My aim in this section is to find the biaxial strain in the (001) plane at which IrO2 (rutile) attains a volume per atom of 10.293 Å³, to within 0.020 Å³. The calculations were done with PBEsol, using VASP. Calculations are available only at the following settings: -2.25, -1.5, -0.75 and 0 %.

I started the search at 0 %, where the value comes out as 10.608 Å³.

The value so far is too high. Since stretching a crystal usually gives it more volume, I move to -0.75 %, which gives 10.498 Å³.

From the last two runs, a linear estimate puts the target at roughly -2.15 %. At -2.25 %, the nearest available setting, the result is 10.280 Å³.

I thus arrive at -2.25 %, where the value of 10.280 Å³ satisfies the target of 10.293 Å³.